We seek the pressure at which SnS2 (CdI2 type) has a width of the top valence band of 1.8 eV, to within 0.1 eV. The width of the top valence band is calculated with PBEsol using the unnamed code. Consider only -2, -1, 0, 0.3, 0.7 and 1.5 GPa, since runs at any other setting are not possible here.

We begin at -2 GPa and obtain 1.3 eV. At the outermost setting the value is too low. The remaining candidates all lie on one side, and the next is 0 GPa. This run gives 2.1 eV. Drawing a straight line through the last two results puts the target near -0.75 GPa. The closest setting available is -1 GPa. It gives 1.8 eV. This meets the target of 1.8 eV within the tolerance. The search ends after three runs.

The complete sequence of runs is summarized below.

| pressure (GPa) | top valence band width (eV) |
|---|---|
| -2 | 1.3 |
| 0 | 2.1 |
| -1 | 1.8 |